# Screening crystals that contain iron for a chosen value of net spin moment per atom

This entry records a search among 9 crystals that contain iron for a net spin moment per atom of 0.40 μB, within 0.08 μB. I run r2SCAN in the unnamed plane-wave code for one candidate at a time.

The mean nearest-neighbour distance of each candidate is known from earlier calculations:

```
candidate          mean nearest-neighbour distance (Å)
AlFeO3 (R32)                                     1.895
YFe3 (R-3m)                                      2.602
Fe4Co3Ni (I4/mmm)                                2.454
Ba2Al3FeO8 (P3)                                  1.913
Cr3Fe3Sn2 (P-6m2)                                2.462
KTi2FeO6 (P4/mmm)                                2.054
Fe2CoPt5 (I4/mmm)                                2.714
Cr2FeSe4 (spinel)                                2.459
MnFe7 (Fm-3m)                                    2.602
```

The choice is guided by earlier results for crystals that contain iron, where a larger mean nearest-neighbour distance has mostly come with a larger net spin moment per atom.

The first run, on Fe4Co3Ni, gives 2.31 μB. To bring the value down I go to a smaller mean nearest-neighbour distance: Ba2Al3FeO8 at 1.913 Å gives 0.36 μB. This crystal meets the target within the tolerance, and I stopped after two runs.